Which of these 10 crystals that contain ruthenium has a net spin moment per atom of 1.2 μB, within 0.1 μB? I answered this with r2SCAN calculations in VASP, one candidate after another. Before these calculations I relaxed the structures with PBEsol. Earlier calculations give the following density of states near the Fermi level for the candidates:

```
candidate           DOS within 0.2 eV of the Fermi level (states/eV per atom)
CoRu2 (P-3m1)                                                             0.9
Co2NiRu2 (R3m)                                                            1.1
ZrRuPb2O6 (P4/mmm)                                                        0.2
Co2RhRu (P4/mmm)                                                          1.3
SrRuO3 (Imma)                                                             0.2
Ba2TaRuO6 (P4/mmm)                                                        0.2
Ru4SiGe (P-6m2)                                                           0.9
Sr2HfRuO6 (C2/m)                                                          0.3
La2AlRuO6 (R-3)                                                           0.4
CoRu (CsCl type)                                                          1.3
```

Among crystals that contain ruthenium, a higher density of states near the Fermi level has mostly gone with a larger net spin moment per atom in earlier results, so I let that guide which candidate to try. The first run, on ZrRuPb2O6, gives 0.2 μB. The result is too low. Next is Co2NiRu2, whose density of states near the Fermi level is higher at 1.1 states/eV per atom, and it gives 0.9 μB. Too low, so I move to a higher density of states near the Fermi level and pick Co2RhRu (1.3 states/eV per atom). The result is 1.3 μB. So this is the one, found after three runs.